Calculations with PBEsol in VASP 6.6.1, made for one candidate at a time, are used to identify which of 11 crystals of space group I4/mmm that contain oxygen has a volume per atom of 17.938 Å³, within 0.300 Å³.

Known values of the mean atomic mass for all candidates appear in the table below.

```
candidate    mean atomic mass (u)
Cs2CoO2                     71.35
Sr2CrO4                     41.60
Zn3Sn2As2O2                 68.38
ZnAl2O4                     26.19
Ba2Co2S2OF2                 56.74
Ca2In2O5                    43.31
Nd2PdO4                     65.56
Zr2Hf3O10                   58.53
BaTa2Bi2O9                  75.80
Zn2CuO3                     40.38
Ba2Cu3As2O2                 71.90
```

For crystals of space group I4/mmm that contain oxygen, earlier results indicate that the volume per atom is mostly larger where the mean atomic mass is higher. This trend guides the choice. Calculation begins with Nd2PdO4, which gives 13.279 Å³. Too low a result leads to Ba2Cu3As2O2, a candidate with a higher mean atomic mass (71.90 u). The calculation gives 17.782 Å³. At 17.782 Å³, the result for Ba2Cu3As2O2 lies within the tolerance, completing the search after two runs.